Goal: a density of 3.9 g/cm³, within 0.2 g/cm³. Candidates: 12 crystals of four elements. Method: PBEsol in VASP, one candidate per run.

Each candidate's mean atomic mass is known in advance. It is given below.

```
candidate           mean atomic mass (u)
Zn4SiSnO8 (C2/m)                      38
B4AsPN2 (Pm)                          22
Mg3Cd2Te2Se3 (R3m)                    79
CsLaMoO5 (P4/nmm)                     56
Li4Fe3CoSe8 (R-3m)                    55
Sr2VMnO6 (P4/mmm)                     38
Lu4Sb2AsP (P2/m)                     131
Ta6AlSnC4 (P-6m2)                    107
CoNi3Cu2Sn2 (Pm)                      75
AlGa3As3N (Pm)                        59
MgZrB2O6 (R-3)                        23
BaNi2GeAs (Cm)                        80
```

The rule for crystals of four elements is simple. A higher mean atomic mass mostly comes with a higher density. So mean atomic mass guides the search.

1. First candidate: BaNi2GeAs. Result: 6.8 g/cm³.
2. Too high. Next is Zn4SiSnO8, whose mean atomic mass is lower (38 u). The result is 5.9 g/cm³.
3. This is too high, so we need a lower mean atomic mass. B4AsPN2 has 22 u. Its result is 4.0 g/cm³.

This crystal matches the target. The search ends.